## The share of Si replaced by Sn at which Mg2Si (antifluorite) reaches a target linear thermal expansion coefficient at 300 K

At which share of Si replaced by Sn does the linear thermal expansion coefficient at 300 K of Mg2Si (antifluorite) come to 16.6 ×10⁻⁶/K, within 0.1 ×10⁻⁶/K? We determine this with PBEsol in VASP 6.6.1. Only the settings 0, 25, 50, 75 and 100 % are open to calculation.

We start at 25 % and obtain 14.6 ×10⁻⁶/K. The value is too low. With only one run we cannot tell the direction, so we try 50 % as well and obtain 15.2 ×10⁻⁶/K. Continuing in the same direction, we calculate at 100 % and get 16.6 ×10⁻⁶/K. This meets the target: at 100 %, the result is 16.6 ×10⁻⁶/K, after three runs in total.